**Selection of crystals that contain lithium by electronic permittivity**

The question addressed here is which of 12 crystals that contain lithium has an electronic permittivity of 5.273, within 0.200. The electronic permittivity is calculated for one candidate at a time with PBE in VASP.

Earlier calculations provide the minimum direct gap of each candidate, as listed in the following table.

| candidate | structure | minimum direct gap (eV) |
|---|---|---|
| Li3As | P6_3/mmc | 1.779 |
| Li2TaSbO6 | P4/m | 2.446 |
| LiScO2 | P-6m2 | 3.061 |
| LiTaO3 | R-3 | 4.445 |
| LiBeSb | P6_3/mmc | 1.453 |
| Li2PdH4 | I4/mmm | 2.065 |
| Li8SeS3 | Pm-3m | 3.089 |
| LiAsF6 | R-3 | 5.016 |
| NaLi6BiO6 | R-3m | 1.401 |
| Li2Se | antifluorite | 3.389 |
| LiNbO3 | R3m | 3.719 |
| LiCdPO4 | I-4 | 3.738 |

Among crystals that contain lithium, previous calculations indicate that a larger minimum direct gap generally accompanies a lower electronic permittivity. The search is directed accordingly. The first calculation concerns Li8SeS3 and yields an electronic permittivity of 4.005. As the result is too low, Li2TaSbO6 is chosen next, its minimum direct gap of 2.446 eV being smaller. It produces 4.593. A linear estimate based on the last two calculations gives a minimum direct gap of approximately 1.702 eV. The search continues with Li3As, whose minimum direct gap of 1.779 eV is the nearest available, and obtains 7.556. A straight line through the last two results places the target at a minimum direct gap of about 2.293 eV. Among the remaining candidates, Li2PdH4 comes nearest, with 2.065 eV, and gives 4.794. The search ended without a match. The results obtained and the rule that guided the search indicate that the sought crystal would have a minimum direct gap between 1.779 eV and 2.065 eV, yet none of the remaining candidates falls within that range. The closest result was that of Li2PdH4, at 4.794.